Which of 9 films that contain phosphorus has an electron affinity of 4.692 eV, within 0.060 eV? The electron affinity is calculated with AM05 in SIESTA for one candidate at a time. The crystal structures had been relaxed beforehand with r2SCAN.

The band gap of every candidate is known from previous calculations and is collected in the following table.

\begin{tabular}{lrrr}
\hline
candidate & crystal structure & film & band gap (eV) \\
\hline
BP(110) & zinc blende & 11.2 Å & 0.1 \\
Al2InPN2(11-20) & P3m1 & 3.5 Å & 2.1 \\
ZnSiAsP(010) & Cc & 3.9 Å & 1.3 \\
Al4GaAsP4(11-20) & R3m & 7.8 Å & 1.3 \\
Ca2PI(11-20) & R-3m & 4.3 Å & 2.1 \\
OsP2(010) & Pnnm & 11.8 Å & 0.5 \\
BaZn2P2(100) & I4/mmm & 7.9 Å & 0.3 \\
Ga2InP3(10-10) & P6\_3mc & 10.2 Å & 1.1 \\
AlGa4P5(11-20) & R3m & 5.8 Å & 0.5 \\
\hline
\end{tabular}

Earlier results for films that contain phosphorus show that those with a larger band gap mostly have a smaller electron affinity. This relation guides the choice among the candidates.

First, Ga2InP3(10-10) is calculated. Its electron affinity comes out as 3.748 eV.

This is too low, so a crystal with a smaller band gap comes next: OsP2(010), with a band gap of 0.5 eV. It gives 4.690 eV.

The result agrees with 4.692 eV within the tolerance, which identifies this crystal as the one sought.